Matching a wanted bulk modulus within a set of crystals that contain silver

Target: a bulk modulus of 196.00 GPa, with a tolerance of 7.00 GPa. Candidates: 11 crystals that contain silver. Each is calculated in turn with PBEsol in VASP. Earlier calculations give the following values of formation energy for the candidates:

<table>
<tr><th>candidate</th><th>structure</th><th>formation energy (eV/atom)</th></tr>
<tr><td>BaAgSb</td><td>P6_3/mmc</td><td>−0.795</td></tr>
<tr><td>AgPdSn2</td><td>P-3m1</td><td>−0.287</td></tr>
<tr><td>Ag2PbAsI</td><td>P3m1</td><td>−0.113</td></tr>
<tr><td>AgMo</td><td>Cmmm</td><td>0.474</td></tr>
<tr><td>Ag3Pd</td><td>P-6m2</td><td>−0.020</td></tr>
<tr><td>Al4Ag</td><td>I4/mmm</td><td>−0.032</td></tr>
<tr><td>Cs2InAgBr2Cl4</td><td>I4/mmm</td><td>−1.385</td></tr>
<tr><td>Ag3SBr</td><td>R3</td><td>−0.172</td></tr>
<tr><td>K4Ag2BiAs</td><td>Amm2</td><td>−0.334</td></tr>
<tr><td>AgPt</td><td>NiAs type</td><td>−0.037</td></tr>
<tr><td>GaAgHg2S4</td><td>I-42m</td><td>−0.345</td></tr>
</table>

Earlier results for crystals that contain silver show that those with a higher formation energy mostly have a higher bulk modulus. We use this to guide the choice. The calculation for Cs2InAgBr2Cl4, our first candidate, gives a bulk modulus of 30.48 GPa. The result is below the target, which points to a crystal with a higher formation energy. For Ag2PbAsI, with a formation energy of −0.113 eV/atom, the value obtained is 40.25 GPa. Because the result is too low, AgMo is calculated next. Its formation energy of 0.474 eV/atom is higher, and it yields 195.35 GPa. The result is close enough to 196.00 GPa, so we have found the crystal we were after.